**Which share of Si replaced by Ge gives Si (diamond) the wanted Poisson's ratio**

Using LAMMPS 22 Jul 2025 with Tersoff, we vary the share of Si replaced by Ge for Si (diamond) until its Poisson's ratio comes to 0.274, within 0.004. We can run the calculation at 0, 25, 62.5, 87.5 and 100 %, but not at any other setting.

The first run, at 25 %, gives 0.253. This is too low, and one run does not show which way to go. A second run at 0 % gives 0.275. The result is close enough to 0.274, and no further runs are needed. An interpolation between the runs puts the exact value of 0.274 at about 1.1 %.